Picking one of the crystals of space group I-4m2 by its maximum zone-centre phonon frequency without LO shift

We want to find, among 14 crystals of space group I-4m2, one with a maximum zone-centre phonon frequency without LO shift of 694 cm⁻¹, give or take 20 cm⁻¹. I calculate the maximum zone-centre phonon frequency without LO shift with PBEsol in VASP 6.6.1 for one candidate after the other. From earlier calculations, the volume per atom of each candidate is already known. Here they are:

| candidate | volume per atom (Å³) |
|---|---|
| ScNbO4 | 13.046 |
| Li2ScInO4 | 10.491 |
| Cd2PbSe3 | 31.515 |
| Si4SnC5 | 11.366 |
| Hg2PbSeS2 | 29.583 |
| AlB2SbP2 | 16.481 |
| Ga4InAs5 | 23.734 |
| TaSi2C3 | 11.596 |
| Zn3TeS2 | 21.922 |
| Mg4CdSe3S2 | 25.028 |
| CdSn4S5 | 30.007 |
| Ta2Mo2CN | 12.584 |
| ZrSnO4 | 14.112 |
| B3Sb2As | 16.453 |

The choice was guided by earlier results for crystals of space group I-4m2, where those with a larger volume per atom mostly had a lower maximum zone-centre phonon frequency without LO shift.

1. The first calculation, for Si4SnC5, gave 874 cm⁻¹.
2. Since the result is above the target, I moved to a larger volume per atom and took AlB2SbP2 (16.481 Å³), which gave 648 cm⁻¹.
3. The linear estimate from the last two results is a volume per atom of about 15.440 Å³. The remaining candidate nearest to that is B3Sb2As, at 16.453 Å³, and it gave 658 cm⁻¹.
4. Since the result is below the target, I moved to a smaller volume per atom and took ZrSnO4 (14.112 Å³), which gave 694 cm⁻¹.

That matches the target of 694 cm⁻¹ within the tolerance, so this is the crystal I was looking for. It took four runs to find it.